### Tuning the volume per atom of NaH (rock salt) by share of Na replaced by Rb

The aim is to find the share of Na replaced by Rb at which the volume per atom of NaH (rock salt) reaches 27.32 Å³, within 0.70 Å³. This is determined with PBE calculations in VASP 6.6.1. Runs are available at 0, 25, 50, 75 and 100 % and at no intermediate or further settings.

The run at 0 % is the first and gives 14.08 Å³.

With the first run at the edge of the range giving too low a value, the search could only move in one direction. 25 % was therefore used next and gave 18.33 Å³.

Drawing a straight line through the last two points puts the target near 78 %. The run at 75 %, the nearest available setting, gives 24.85 Å³.

A straight line through the last two runs reaches the target at about 94 %. The nearest available setting is 100 %, which gives 27.66 Å³.

Since this is close enough to 27.32 Å³, the search is complete.